At what strain along [110] under uniaxial stress does SnO2 (rutile) reach a band gap of 1.122 eV, to within 0.006 eV? Calculations with PBEsol in FLEUR MaX-R8.1 answer this. The geometries used here come from an earlier relaxation with HSE06. The set of possible runs is fixed: -0.8, 0, +0.8 and +1.6 %.

The search begins with a run at +1.6 %, giving 1.001 eV.

The first run used the setting at one end of the range, and its value came out too low. That leaves only the settings on one side, so 0 % is tried next. It gives 1.081 eV.

On a straight line through the two most recent points, the target would be met at about -0.82 %. The closest available setting, -0.8 %, gives 1.122 eV.

That is close enough to the target of 1.122 eV, and the search stops after three runs.